## The Young's modulus of crystals that contain titanium and the search for a prescribed value

The following question is considered: which of 13 crystals that contain titanium has a Young's modulus of 230 GPa, within 9 GPa? The Young's modulus is obtained with PET-OMat-S in UPET 0.3.1, one candidate after another. For each candidate, the formation energy has already been calculated. The values are given below.

```
candidate            formation energy (eV/atom)
TiNbAsC (R3m)                           -0.6927
Li2TiCoAs2 (P-4m2)                      -0.6554
TiW2CN2 (Amm2)                          -0.5193
Ti3CoSi8 (Pm-3m)                        -0.1356
HfTiSnN3 (I4mm)                         -0.8321
TiTa2Ru3 (P4/mmm)                       -0.4537
Ti3Cu2Mo (P4/mmm)                       -0.1032
TiNb2Mo3 (P4/mmm)                       -0.0702
Ti4P2IBr (P-6m2)                        -0.7772
Ti2AlCo2Ir (Amm2)                       -0.5117
Ti2CoNiSi2 (Pmn2_1)                     -0.8153
Ti2Ta4NbVB8 (C2/m)                      -0.5610
TiSi4GeN8 (I-4)                         -0.9034
```

Earlier results for crystals that contain titanium show that those with a higher formation energy mostly have a lower Young's modulus. This is used to guide the choice of candidates.

The first candidate is Li2TiCoAs2, for which a Young's modulus of 74 GPa is obtained. The value is too low. The next candidate is therefore TiSi4GeN8, whose formation energy is lower, at -0.9034 eV/atom, and for which 290 GPa is obtained. From a straight line through the two most recent results, a formation energy of about -0.8345 eV/atom is expected to meet the target. The next candidate is HfTiSnN3, whose formation energy of -0.8321 eV/atom comes closest, and the result is 229 GPa. The result lies within the tolerance of the target, so this is the crystal that was looked for, and the search is concluded after three runs.